Among 13 crystals that contain oxygen, one with a band gap of 4.467 eV, within 0.200 eV, was sought. Each candidate was calculated in turn with PBE+D3 in Quantum ESPRESSO. Relaxed structures were taken from prior PBEsol calculations.

The following table lists the mean atomic mass of each candidate, which was known before any calculation.

| candidate | mean atomic mass (u) |
|---|---|
| La2GaInO6 (R-3) | 55.8 |
| BaCO3 (C2/m) | 39.5 |
| Al2GaInO6 (R3) | 33.5 |
| Mg2SnO4 (spinel) | 33.0 |
| BaSrO4 (Amm2) | 48.2 |
| KCaCO3F (P-6m2) | 22.6 |
| Mg2SiO4 (Pnma) | 20.1 |
| Li5SbO (F-43m) | 24.6 |
| Ba2AgIO6 (Fm-3m) | 60.5 |
| In2SiGeO7 (Cm) | 40.2 |
| BaSnSO2 (P4/mmm) | 64.0 |
| Sr5CdO6 (Pmmm) | 53.9 |
| MgGeO3 (C2/c) | 29.0 |

The choice of the next candidate was guided by earlier results for crystals that contain oxygen: in these, a higher mean atomic mass was mostly found together with a smaller band gap. The search began with Mg2SnO4, whose band gap came out as 2.113 eV. The value fell short of the target, so the search moved to a lower mean atomic mass, taking Mg2SiO4 (20.1 u). It gave 4.873 eV. The straight line through the two latest results met the target at a mean atomic mass of about 22.0 u, and KCaCO3F, at 22.6 u, was the nearest candidate left. It gave 4.498 eV. This crystal met the target of 4.467 eV and was therefore the one sought.